The target is an electron affinity of 4.24 eV, within 0.05 eV. There are 16 films that contain arsenic to choose from. Each is calculated in turn with PBE+D3(BJ) in CP2K 2026.2. The crystal structures were relaxed beforehand with another method, PBEsol. For each candidate, earlier calculations provide the band gap. These values are given in the table.

| candidate | crystal structure | film | band gap (eV) |
|---|---|---|---|
| Al2Ga2SbAs3(11-20) | R3m | 10.2 Å | 0.52 |
| Mg2As2O7(110) | C2/m | 10.2 Å | 3.20 |
| Sr3As4(010) | Fdd2 | 13.3 Å | 0.66 |
| AlGa2As3(010) | Imm2 | 18.1 Å | 0.86 |
| In2SbAs(11-20) | P3m1 | 6.7 Å | 0.72 |
| Ga3In2As4P(100) | I-4m2 | 8.2 Å | 1.01 |
| AlGaInAs3(11-20) | P3m1 | 6.2 Å | 0.35 |
| GaAs(11-20) | wurtzite | 12.0 Å | 1.18 |
| In5As2P3(100) | I-4m2 | 6.3 Å | 0.47 |
| BAs(110) | zinc blende | 6.7 Å | 0.48 |
| Al2In3Sb4As(11-20) | R3m | 4.4 Å | 1.33 |
| Mg2AsI(11-20) | R3m | 6.6 Å | 1.47 |
| Al4SbAsP2(11-20) | R3m | 10.0 Å | 0.39 |
| Al2GaSb2As(100) | Imm2 | 8.5 Å | 0.85 |
| AlGa4AsP4(100) | Imm2 | 5.8 Å | 0.31 |
| Al3AsP2(11-20) | P3m1 | 3.9 Å | 2.17 |

Among films that contain arsenic, a larger band gap mostly goes with a smaller electron affinity. This follows from earlier results and guides the search.

AlGaInAs3(11-20) is the first candidate. It gives 4.62 eV.

The value exceeds the target. Al2GaSb2As(100), whose band gap is larger at 0.85 eV, is calculated next. It gives 4.09 eV.

A straight line through the last two results puts the target at a band gap of about 0.71 eV. Of the candidates left, In2SbAs(11-20) comes nearest, with 0.72 eV. It gives 4.26 eV.

This is the crystal we were looking for. No more candidates are needed.